Our task is to find the strain along [0001] under uniaxial stress for which the band gap of SiPbS3 (R3c) comes to 2.173 eV, allowing a deviation of 0.007 eV. The calculations are done with HSE06 in VASP. Keep in mind that a different method, PBEsol, was used to relax the crystal structures before these calculations were done. Only a fixed set of settings is available for the runs, namely -2, -1, 0, +1 and +2 %.

Our first calculation is at 0 %. The result is 2.105 eV. That is lower than we want. One run alone does not show which way the setting should change, so a second run follows at −2 %, giving 2.040 eV.

The last two runs define a straight line, and it meets the target at about +2.1 %. Since +2 % is the nearest setting we can use, we run there and find 2.174 eV. That is close enough to the target of 2.173 eV, and no further runs were needed. In total the search took three runs.